Which of 11 crystals that contain lutetium had a minimum direct gap of 4.16 eV, within 0.05 eV? To find out, we calculated the minimum direct gap of one candidate at a time, using PBEsol in GPAW 26.7.0.

The mean atomic mass of each candidate was known beforehand and is listed below.

| candidate | mean atomic mass (u) |
|---|---|
| LaLuO3 (P6_3/mmc) | 72 |
| LuSc2AlO6 (P-6m2) | 39 |
| LuTa3O9 (P2_1/m) | 66 |
| Lu2ScAlO6 (R-3) | 52 |
| LuSc2F9 (Cmmm) | 36 |
| Lu2MgS4 (spinel) | 72 |
| LuAgO2 (R-3m) | 79 |
| La2LuY3O9 (P3m1) | 58 |
| LuScO3 (R-3c) | 54 |
| Lu2O3 (C2/m) | 80 |
| LuTaO4 (I-4m2) | 70 |

We used a trend seen in earlier results for crystals that contain lutetium: those with a higher mean atomic mass mostly had a smaller minimum direct gap. This guided which candidate we picked.

Our first calculation was for LuTa3O9, which gave 3.53 eV.

This was too low, so next we chose a crystal with a lower mean atomic mass: La2LuY3O9, whose mean atomic mass is 58 u. It gave 3.96 eV.

Using a linear estimate from the last two results, we expected the target at a mean atomic mass of about 54 u. Among the remaining candidates, LuScO3 was nearest, at 54 u. It gave 2.94 eV.

The result for LuScO3 moved away from the target, against the rule of thumb. So the mean atomic mass was not all that mattered. We continued the search. We were below the target. Following the rule of thumb, we tried LuSc2F9, whose mean atomic mass of 36 u is lower. The result was 5.45 eV.

We were above the target. Following the rule of thumb, we tried Lu2ScAlO6, whose mean atomic mass of 52 u is higher. The result was 4.19 eV.

That was close enough, and we had found the crystal we were after.